Which of 11 films with (11-20) faces has a surface energy of 1.9 J/m², within 0.1 J/m²? We calculate the surface energy with SevenNet-l3i5 in SevenNet, one candidate at a time.

The following table collects the mean nearest-neighbour distance of the candidates, as earlier calculations give it.

```
candidate	crystal structure	film	mean nearest-neighbour distance (Å)
GaInSb2(11-20)	R3m	11.2 Å	2.72
Pb4SeS3(11-20)	R-3m	10.7 Å	2.87
HfMoCN(11-20)	P3m1	4.5 Å	2.05
Al2Ga3P5(11-20)	R3m	7.8 Å	2.34
TiMoN2(11-20)	P-6m2	8.5 Å	2.07
Sn2TeSe(11-20)	R-3m	10.8 Å	2.94
ZnHgSe2(11-20)	R3m	4.2 Å	2.47
VTl2CS(11-20)	P-6m2	6.9 Å	2.39
Li4Mg2GaAu(11-20)	R3m	9.2 Å	2.72
In2SbP(11-20)	R-3m	4.0 Å	2.66
AlIn2As3(11-20)	P3m1	6.4 Å	2.57
```

Earlier results for films with (11-20) faces show that those with a larger mean nearest-neighbour distance mostly have a lower surface energy, and this guides the choice of the next candidate.

The first candidate, Sn2TeSe(11-20), gives 0.3 J/m².

Since the value is too low, we choose Al2Ga3P5(11-20), with a smaller mean nearest-neighbour distance of 2.34 Å. The calculation gives 0.8 J/m².

A smaller mean nearest-neighbour distance should raise the value, so we try HfMoCN(11-20) (2.05 Å) and find 2.2 J/m².

A linear estimate from the last two results points to a mean nearest-neighbour distance near 2.11 Å. The closest remaining candidate is TiMoN2(11-20) (2.07 Å), which yields 1.9 J/m².

So the search ends here, with the crystal it looks for.